The task is to identify, among 12 crystals of three elements, a crystal whose effective electron mass equals 0.146 mₑ within 0.030 mₑ. Calculations are performed with PBEsol in GPAW for one candidate at a time. As a preliminary step, the crystal structures had been relaxed with HSE06, and these structures were then used unchanged. The table below gives, for each candidate, the minimum direct gap obtained in earlier calculations.

| candidate | structure | minimum direct gap (eV) |
|---|---|---|
| TaGaO4 | P2/c | 3.5 |
| InAsO3 | R3m | 2.8 |
| BeGeN2 | I-42d | 3.3 |
| GaAsO3 | R3m | 3.0 |
| Bi2SeO2 | I4/mmm | 1.4 |
| Ag2SiSe3 | Cmc2_1 | 0.7 |
| B2SbAs | P-4m2 | 0.5 |
| B2AsP | P-4m2 | 0.9 |
| AuSbTe | C2/c | 0.5 |
| YAsO3 | R3m | 4.5 |
| TiSiO4 | F-43m | 4.3 |
| SnSiO4 | F-43m | 3.0 |

The choice of candidate follows a trend seen in earlier results for crystals of three elements: where the minimum direct gap is larger, the effective electron mass is mostly larger as well.

The calculation for SnSiO4, the first candidate, yields 0.517 mₑ.

The result is above the target, so we continue with InAsO3, a candidate with a smaller minimum direct gap (2.8 eV), and obtain 0.453 mₑ.

This is too high, so the next candidate should have a smaller minimum direct gap. We choose Bi2SeO2, whose minimum direct gap is 1.4 eV, and obtain 0.158 mₑ.

After three runs, Bi2SeO2 is found to meet the target of 0.146 mₑ, with a value of 0.158 mₑ.